Locating the biaxial strain in the (0001) plane that yields a desired volume per atom for HfSnS4 (P-3m1)

For HfSnS4 (P-3m1), we vary the biaxial strain in the (0001) plane until the volume per atom matches 22.2 Å³ to within 0.1 Å³, calculated with vdW-DF-cx in SIESTA. The accessible settings are restricted to -1.2, 0, +1.2 and +2.4 %.

At +2.4 %, the initial calculation yields 23.0 Å³. The value obtained so far is too high. It is known that stretching a crystal usually gives it more volume, so the search moves to +1.2 % and obtains 22.6 Å³. From a straight line through the last two runs, the target lies near 0.0 %. Running at the nearest setting, 0 %, yields 22.2 Å³. The search is complete after three runs, since this value matches the target within the tolerance.